### CdF2 (fluorite): mean nearest-neighbour distance against biaxial strain in the (111) plane

Runs in VASP 6.6.1 with PBE are used to find the biaxial strain in the (111) plane at which the mean nearest-neighbour distance of CdF2 (fluorite) comes to 2.3577 Å, to within 0.0030 Å. No setting other than 0, +0.8, +1.6 and +2.4 % can be run.

The search begins at 0 %, which gives 2.3778 Å. Since the first run sat at the edge of the available settings and its value was too high, the remaining settings all lie on one side. Of these, +0.8 % is tried next and gives 2.3572 Å. That meets the target of 2.3577 Å within the tolerance, so no further runs are needed.